This search looks for the pressure at which CuO (rock salt) reaches a density of 7.27 g/cm³, within 0.02 g/cm³. I ran the calculations with PBEsol in Quantum ESPRESSO. I can only run calculations at the following settings: 0, 4, 8, 12 and 16 GPa.

The first run, at 8 GPa, gave 7.52 g/cm³. So far the result is too high. It is known that pressure raises the density. On that basis I continued with 4 GPa, which gave 7.39 g/cm³. From a straight line through the last two runs I expected the target near 0.3 GPa. The run at 0 GPa, the nearest setting, gave 7.26 g/cm³. The result lies within the tolerance of the target, so no further runs are needed.

All of the runs above are summarized in the following table, in chronological order.

\begin{tabular}{lr}
\hline
pressure (GPa) & density (g/cm³) \\
\hline
8 & 7.52 \\
4 & 7.39 \\
0 & 7.26 \\
\hline
\end{tabular}